**Search for a prescribed band gap among crystals of space group R-3c**

This search identifies, among 10 crystals of space group R-3c, a crystal whose band gap equals 1.8 eV within 0.2 eV, calculating one candidate at a time (SCAN, VASP 6.6.1). All crystal structures had been relaxed with r2SCAN prior to these calculations.

Known values of mean atomic mass for all candidates are given below.

\begin{tabular}{lr}
\hline
candidate & mean atomic mass (u) \\
\hline
CdCO3 & 34.48 \\
MnCO3 & 22.99 \\
Ga2O3 & 37.49 \\
MgCO3 & 16.86 \\
In2O3 & 55.53 \\
LuAsO3 & 59.58 \\
GaInO3 & 46.51 \\
SrCO3 & 29.53 \\
CaCO3 & 20.02 \\
LuInO3 & 67.56 \\
\hline
\end{tabular}

Guided by earlier results, in which crystals of space group R-3c with a higher mean atomic mass mostly show a smaller band gap, the search proceeds accordingly.

For CdCO3, the first candidate, the band gap is 3.3 eV. The result exceeds the target. Next is GaInO3, with a higher mean atomic mass of 46.51 u, which yields 2.1 eV. The linear estimate is a mean atomic mass of about 49.52 u. In2O3, whose mean atomic mass is 55.53 u, comes nearest and gives 1.7 eV. This crystal fulfils the requirement, and the search is complete after three runs.